This entry records a search for the share of Sb replaced by As at which Al5InSb6 (Pm) has a density of 4.25 g/cm³, to within 0.02 g/cm³. All runs use PBEsol in VASP. No settings other than 0, 16.7, 66.7, 83.3 and 100 % could be computed in this series.

The series began at 0 %, with a result of 4.50 g/cm³. Because the first run was made at the extreme setting and its result was too high, the search can proceed in one direction only. The run at 16.7 % followed and gave 4.45 g/cm³. A straight line through the last two runs reaches the target at about 84 %. The nearest available setting, 83.3 %, gave 4.17 g/cm³. According to a linear estimate based on the last two runs, the target lies at about 64 %. The nearest possible setting is 66.7 %, and it gave 4.26 g/cm³. This result falls within the accepted tolerance around the target of 4.25 g/cm³. No further setting was tested.